This page records a search among 13 crystals of space group I-4 for a formation energy of -2.70 eV/atom (tolerance 0.10 eV/atom). Calculations were done one by one with MACE-MPA-0+D3(BJ) in MACE 0.3.16. For each candidate, the mean nearest-neighbour distance from earlier calculations is as follows.

```
candidate   mean nearest-neighbour distance (Å)
MgCdGe2P4                                  2.38
GaInCdSe4                                  2.50
BaZrHfPbO6                                 2.22
BaTiSnPbO6                                 2.14
GaTlCu2S4                                  2.32
SnSiO4                                     1.69
HfTiGe2O8                                  1.84
SiGeO4                                     1.66
NaLaZrHfO6                                 2.17
ZnCu2GeTe4                                 2.57
Sr2SiGeN4                                  1.98
BaSrZrTiO6                                 2.15
In2CdSe4                                   2.63
```

The choice follows a trend seen earlier among crystals of space group I-4, where a larger mean nearest-neighbour distance mostly goes with a higher formation energy.

The first candidate is GaInCdSe4, and its formation energy comes out as -0.61 eV/atom. Since the result is above the target, I picked HfTiGe2O8, with a smaller mean nearest-neighbour distance of 1.84 Å. Its result is -2.64 eV/atom. That matches the target of -2.70 eV/atom within the tolerance, so this crystal is the one, found after two runs.